Matching a wanted band gap within crystals that contain arsenic

To find which of 12 crystals that contain arsenic reaches a band gap of 2.63 eV (within 0.06 eV), I ran HSE06 in VASP on one candidate after another.

The table below lists the formation energy of every candidate, as known from earlier calculations.

| candidate | formation energy (eV/atom) |
|---|---|
| Al3CuAs2Se2 (P-4m2) | -0.719 |
| TaNbAs2 (Imm2) | -0.811 |
| GaInAsP (Ima2) | -0.384 |
| Ba2BiAsO6 (Fm-3m) | -2.002 |
| CaMg2AsP (P3m1) | -1.074 |
| Be2SiSnSb2As2 (P1) | -0.121 |
| CdGeAs2 (I-42d) | -0.161 |
| MgAs2P2 (P2_1/c) | -0.310 |
| GaBAsP (R3m) | -0.195 |
| Al2GaCd3As3Se3 (Cm) | -0.640 |
| Ga2CdGeAs4 (I-42m) | -0.306 |
| Al4HgAs4Se (R3m) | -0.577 |

I chose the next candidate using a trend from earlier results: for crystals that contain arsenic, a higher formation energy mostly means a smaller band gap.

1. The first run, on Al4HgAs4Se, gives 1.93 eV.
2. To bring the value up, CaMg2AsP is chosen for its lower formation energy (-1.074 eV/atom). Result: 2.02 eV.
3. The value is too low, so Ba2BiAsO6 is tried next for its lower formation energy of -2.002 eV/atom. It gives 2.62 eV.

This is the one, and the search ends here.